The question here is at which strain along [100] under uniaxial stress the uniaxial stress of HfTi2CN2 (Imm2) reaches -2.5 GPa, within 0.5 GPa. We answer it with PBEsol calculations in Quantum ESPRESSO. The available settings are limited to -1, -0.5, +0.5 and +1 %.

We start at +1 % and get 4.5 GPa. Our current value is too high, and more stretching needs more tensile stress. The search therefore moves to +0.5 %, which gives 2.3 GPa.

A straight line through the last two runs reaches the target at about -0.59 %. The nearest setting available is -0.5 %, which gives -2.3 GPa. This lies within the tolerance around the target of -2.5 GPa, and the search stops after three runs.

All the runs from this section are collected in the following table, in the order in which they were done.

<table>
<tr><th>strain (%)</th><th>uniaxial stress (GPa)</th></tr>
<tr><td>1</td><td>4.5</td></tr>
<tr><td>0.5</td><td>2.3</td></tr>
<tr><td>-0.5</td><td>-2.3</td></tr>
</table>